Choice of biaxial strain in the (010) plane to reach a specified volume per atom for BiSBr (Pnma)

For BiSBr (Pnma), the biaxial strain in the (010) plane is sought at which the volume per atom equals 27.677 Å³ within 0.080 Å³. The search uses PET-MAD-S 1.6+D3(BJ) as implemented in UPET 0.3.1. It should be borne in mind that the workflow permits runs at -2, -1, 0, +1 and +2 % alone.

The first run, at -2 %, gives 26.728 Å³. It is known that stretching a crystal usually gives it more volume. With the present value too low, the search therefore moves to -1 %, which returns 27.105 Å³. The last step went the right way but not far enough, so the next run is at 0 %, further on. It gives 27.517 Å³. The change was in the right direction but too small. A run further along, at +1 %, gives 27.935 Å³. The target of 27.677 Å³ falls between the results for 0 % and +1 %, two neighbouring settings, and outside the tolerance of both. The search therefore closes with no setting found. The nearest result is 27.517 Å³, from 0 %, and a straight-line estimate places the target at about +0.4 %.